Finding the biaxial strain in the (001) plane that gives BaCaTi2O6 (P4/mmm) a desired minimum direct gap

For BaCaTi2O6 (P4/mmm), the biaxial strain in the (001) plane is sought at which its minimum direct gap comes to 1.97 eV, within 0.01 eV, by means of PBEsol calculations performed with VASP 6.6.1. Calculations are available only at -1.5, 0, +1.5 and +3 %, so the answer can be given only in terms of these settings.

A first calculation at -1.5 % gives a value of 2.08 eV. With the first run at one end of the range producing a value that was too high, only settings lying on one side were left to examine. Of these, +1.5 % came next, and the result was 2.01 eV. A linear estimate from the two latest runs gives about +3.2 % for the target, and the nearest available setting, +3 %, produces 1.98 eV. The result is thus within the tolerance, which concludes the search after three runs.